For WMo5C6 (Amm2), the task is to tune the strain along [001] under uniaxial stress until the volume per atom is 10.386 Å³ to within 0.004 Å³. The calculations were done with TPSS in VASP 6.6.1. Keep in mind that runs are only possible at -1.5, -1, -0.5 and 0 %, so the answer has to be one of those settings.

Starting at -1 %, the result is 10.356 Å³.

As the value is too low and stretching a crystal usually gives it more volume, the search shifts to -0.5 %. That run gave 10.385 Å³.

This one is inside the tolerance, which ends the search.